Goal: a band gap of 2.138 eV for MgZn3Se2S2 (P3m1), within 0.020 eV, by tuning the pressure. Calculations: PBE+D3(BJ) in SIESTA. Runs are possible at 0, 2, 4 and 8 GPa and at no other setting.

Run 1 at 2 GPa: 2.023 eV. Below target. One run is not enough to choose a direction, so next is 8 GPa, giving 2.339 eV.

The last two runs, joined by a straight line, point to about 4.2 GPa. The closest I can take is 4 GPa, which gives 2.135 eV. Close enough to 2.138 eV. Search done.